## Finding the biaxial strain in the (10-10) plane that gives MnCO3 (R-3c) a target band gap

At which biaxial strain in the (10-10) plane does the band gap of MnCO3 (R-3c) reach 1.983 eV, within 0.009 eV? I answer this with PBEsol calculations in VASP. I could only run the calculations at -1, 0, +1 and +2 %.

The run at +2 % comes first and gives 2.150 eV.

At the extreme setting used first, the computed value is too high. The remaining settings lie on a single side, and 0 % is taken next. It gives 2.078 eV.

The last step went the right way but not far enough, so I go on to -1 %. It gives 1.977 eV.

This is within the tolerance, so I stopped after three runs.

The table below lists all runs described above, in the order I made them.

| strain (%) | band gap (eV) |
|---|---|
| 2 | 2.150 |
| 0 | 2.078 |
| -1 | 1.977 |